Among 10 crystals of space group Pmmm, one with a density of states near the Fermi level of 0.851 states/eV per atom, within 0.030 states/eV per atom, is sought. Calculations with BLYP in SIESTA 5.4.2 are run one candidate at a time. Relaxation of the structures was done earlier, with PBEsol. All candidates have a known mean atomic mass. The table gives these values.

```
candidate,mean atomic mass (u)
Fe2PdPt,103
Y2PCl2F,50
Y2PBrCl2,60
FeCoNiPd,70
Fe2CoPt,91
CoCu3,62
Fe2NiPt,91
Cd2Co3Ni3N2,61
CoNiPt2,127
ZrTi2TaSi4,60
```

Among crystals of space group Pmmm, a higher mean atomic mass mostly goes with a higher density of states near the Fermi level. This follows from earlier results and guides the search.

First, Y2PCl2F is calculated. The result is 0.234 states/eV per atom.

Since the value is too low, we move to a higher mean atomic mass. The candidate is Fe2CoPt (91 u), which gives 1.013 states/eV per atom.

The result is above the target. The next choice is CoCu3, with a lower mean atomic mass of 62 u. It gives 0.828 states/eV per atom.

This matches the target of 0.851 states/eV per atom. The search stops with this crystal.